### Control of density in Pt8Si7Ge (Cm) by biaxial strain in the (010) plane

The aim is to find the biaxial strain in the (010) plane that brings the density of Pt8Si7Ge (Cm) to 12.549 g/cm³ with a tolerance of 0.007 g/cm³. Calculations are carried out at the PET-OMAD-S level in UPET. The settings considered here are limited to -0.5, 0, +0.5 and +1 %.

Starting at +0.5 %, we obtain 12.590 g/cm³.

The result to date is too high. It is established that stretching a crystal usually lowers its density, so the search continues with +1 %, for which a value of 12.549 g/cm³ is obtained.

As this matches 12.549 g/cm³ within the tolerance, the procedure is complete after two runs.